### Exercise: finding a target minimum direct gap among crystals that contain germanium

We search 8 crystals that contain germanium for a minimum direct gap of 3.29 eV, with a tolerance of 0.02 eV, calculating one candidate at a time with LDA in CP2K. From previous calculations we already know the volume per atom of each candidate. These values are collected in the following table.

\begin{tabular}{lrr}
\hline
candidate & structure & volume per atom (Å³) \\
\hline
Si3Ge & P2/m & 20.07 \\
ZrSi5Ge2C4 & R3 & 13.55 \\
Y2Ge2O5 & P-3m1 & 13.93 \\
Ge2SnSe3 & P3m1 & 22.85 \\
ScGe2SbTe5 & P3m1 & 27.82 \\
Si7Ge & Amm2 & 19.81 \\
SiGeO4 & Pmn2\_1 & 8.36 \\
Si3Ge5 & P3m1 & 20.88 \\
\hline
\end{tabular}

For crystals that contain germanium, previous calculations suggest that as the volume per atom rises, the minimum direct gap tends to fall. We choose the next candidate on that basis.

The first candidate is Ge2SnSe3, whose minimum direct gap comes out at 0.26 eV. Since the value is too low, we try SiGeO4, whose volume per atom is smaller at 8.36 Å³. The result is 3.28 eV. The target of 3.29 eV is met within the tolerance, so this is the crystal we wanted.